## CoSbS (Pmn2_1): setting the volume per atom by changing the pressure

The target is a volume per atom of 15.669 Å³ for CoSbS (Pmn2_1), with a tolerance of 0.040 Å³. The pressure is varied, and each setting is calculated with PBEsol in GPAW. Only the values 0, 2.5, 5 and 7.5 GPa can be sampled in the calculations.

At 0 GPa, the first run gives 16.452 Å³. The last value was too high. It is known that pressure lowers the volume per atom. This points to 2.5 GPa as the next setting. The run gave 16.157 Å³. A linear estimate from the last two runs puts the target near 6.6 GPa. The closest setting is 7.5 GPa. It gives 15.643 Å³. The result is within the tolerance, so the search stops. In total we made three runs.